For Zr2HfO6 (I4/mmm), the pressure that brings the lattice parameter a to 3.6402 Å within 0.0020 Å was sought through calculations with BLYP in VASP. Results can be obtained at 0, 1.5, 3, 4.5 and 6 GPa, and at no other settings.

At 0 GPa, the first calculation yielded 3.6446 Å.
Because pressure usually shortens the lattice parameters, a value that is too high indicates on which side the next setting should lie. Accordingly, 3 GPa was tried, with a result of 3.6291 Å.
A linear estimate from the last two runs places the target near 0.9 GPa. The run was made at 1.5 GPa, the closest setting available, and gave 3.6368 Å.
Between 0 GPa and 1.5 GPa, two neighbouring settings, the target of 3.6402 Å is passed, but neither result lies within the tolerance. The nearer one belongs to 1.5 GPa and amounts to 3.6368 Å. On a straight line between the two, the target would be reached at about 0.8 GPa.